Adjusting the biaxial strain in the (001) plane to reach a set band gap in GeO2 (rutile)

We sought the biaxial strain in the (001) plane at which the band gap of GeO2 (rutile) reaches 3.05 eV to within 0.02 eV, using HSE06@PBE calculations in GPAW. Prior to these calculations, all structures were relaxed with PBE. Runs are available at -3, -2, -1 and 0 % and at no other settings.

The first run was performed at 0 % and gave 2.96 eV.

The result at the limiting setting was too low, which left a single direction open for the search. The value obtained with -1 % was 3.05 eV. The result is within the tolerance, and no further runs were needed. In total the search took two runs.